### Finding the thickness of a film with (110) faces at which Si2N2O (Cmc2_1) attains a chosen electron affinity

At what thickness of a film with (110) faces does Si2N2O (Cmc2_1) reach an electron affinity of 2.606 eV, within 0.020 eV? I addressed this with a series of HSE06@PBE calculations in GPAW. Before these calculations, I had relaxed all structures with PBE. Calculations can be carried out only at the following settings: 4.7, 9.4, 14.2 and 18.9 Å.

I started the search at 4.7 Å, which gave 2.953 eV. Starting from an extreme setting gave a value that was too high. With every remaining setting on one side, 14.2 Å was tried next, and the result was 2.516 eV. The runs at 4.7 Å and 14.2 Å fall on either side of the target. I therefore tried 9.4 Å, in between, and found 2.601 eV. With this value inside the tolerance, I stopped the search after three runs in total.